## Candidates for a given band gap from crystals that contain strontium

Among 13 crystals that contain strontium, which one has a band gap of 7.100 eV? The tolerance is 0.200 eV. Candidates are calculated one after another with LDA in FLEUR. The atomic positions and cell shapes were taken from a prior PBEsol relaxation.

Below, the candidates are listed with their known mean atomic mass.

| candidate | structure | mean atomic mass (u) |
|---|---|---|
| BaSrLi2P2 | Imm2 | 50.1 |
| SrF2 | Pnma | 41.9 |
| SrCdAsBr | Pmm2 | 88.7 |
| Sr3SbN | Pm-3m | 79.7 |
| BaSrTa2O6 | P4/mmm | 68.3 |
| Sr3CdO4 | Pm-3m | 54.9 |
| SrZn2As2 | P-3m1 | 73.6 |
| SrCdF4 | R-3m | 46.0 |
| BaSrZr2O6 | P4/mmm | 50.3 |
| Sr2ZrSnO6 | I4/m | 48.1 |
| BaSrHfTiO6 | F-43m | 54.7 |
| Sr2PH | P3m1 | 51.8 |
| SrZrO3 | I4/mcm | 45.4 |

Earlier results for crystals that contain strontium show that those with a higher mean atomic mass mostly have a smaller band gap. This trend guides the choice of candidates.

The first candidate is BaSrTa2O6. Its band gap comes out as 0.000 eV.

This is too low. A crystal with a lower mean atomic mass is next: SrF2, with 41.9 u. It gives 6.988 eV.

The tolerance is met by this crystal. The search took two runs in total.